Task: find which of 9 crystals of space group P3m1 has a mean nearest-neighbour distance of 2.292 Å, within 0.020 Å. Mean nearest-neighbour distance is calculated one candidate at a time with PET-OMAD-S in UPET 0.3.1.

Known mean atomic mass for all candidates is listed below.

```
candidate    mean atomic mass (u)
AlGaAsP                     50.65
Zn2HgTeSe2                 102.82
YAlGaN3                     37.94
Zr2Mo3Sn2C3                 74.38
Cd2Hg2SeS3                 100.14
Ga5InN6                     45.62
In2BAs3                     77.54
Ge2Sn5C3                    77.48
Ru3Mo                       99.79
```

In earlier results for crystals of space group P3m1, the mean atomic mass and the mean nearest-neighbour distance mostly rise together. A candidate with a higher mean atomic mass is therefore expected to have a larger mean nearest-neighbour distance.

The first candidate is Zn2HgTeSe2, with a mean nearest-neighbour distance of 2.493 Å. The result is above target. Next is In2BAs3, with a lower mean atomic mass of 77.54 u, giving 2.360 Å. To bring the value down, Zr2Mo3Sn2C3 (mean atomic mass 74.38 u, so lower) is tried: 2.277 Å. The target is met within the tolerance, and this crystal ends the search.